The question addressed here is what biaxial strain in its plane gives Sb2TeSeS (single layer) a band gap of 0.581 eV, to within 0.020 eV. Each step is a calculation with PBE+D3(BJ), carried out in CP2K. The available settings are limited to 0, +1.5, +3 and +4.5 %.

Run 1 is at 0 % and gives 0.961 eV. The first run used a setting at one end of the available range, and its value was too high. Only settings on one side therefore remain, and the next is +3 %, which gives 0.676 eV.

From a linear estimate the target should lie at roughly +4.0 %. The run is made at +4.5 %, the closest available setting, and returns 0.576 eV. As this is close enough to the target of 0.581 eV, no further runs were needed.